# Maximum zone-centre phonon frequency without LO shift of Bi2S3 (R-3m) as a function of biaxial strain in the (0001) plane

This entry determines the biaxial strain in the (0001) plane at which Bi2S3 (R-3m) attains a maximum zone-centre phonon frequency without LO shift of 265.6 cm⁻¹, within a tolerance of 1.0 cm⁻¹. The calculations use r2SCAN+D3(BJ) and were run in VASP. Only the settings -1.5, -0.75, 0, +0.75 and +1.5 % are accessible to calculation.

Starting at 0 %, one obtains 270.8 cm⁻¹. The result lies above the target. To establish which way to move, a second run is made at -0.75 %, yielding 276.0 cm⁻¹. Drawing a straight line through the two most recent results, one expects the target at roughly +0.75 %. At +0.75 %, the nearest setting to this, the value is 265.8 cm⁻¹. The deviation from the target is within the tolerance, and the search ends here.

The table below records each run in the sequence in which it was performed.

| strain (%) | max. phonon at Γ, no LO shift (cm⁻¹) |
|---|---|
| 0 | 270.8 |
| -0.75 | 276.0 |
| 0.75 | 265.8 |